### Finding the biaxial strain in the (110) plane at which TlClO4 (F-43m) reaches the wanted mean nearest-neighbour distance

Using PBE in Quantum ESPRESSO, I looked for the biaxial strain in the (110) plane that brings the mean nearest-neighbour distance of TlClO4 (F-43m) to 1.7660 Å, to within 0.0006 Å. I should say that runs are possible at 0, +0.75, +1.5 and +2.25 % and at nothing in between.

The first run, at 0 %, gave 1.7720 Å.

Next comes +0.75 %, with a result of 1.7693 Å. The reason for this choice is that the first run, at an end of the available settings, gave a value that was too high, which leaves only one side open.

The linear estimate from the two latest runs is about +1.67 %. At +1.5 %, the nearest setting available, the result was 1.7663 Å.

This result is close enough to 1.7660 Å, so no further runs are needed. The search took three runs in total.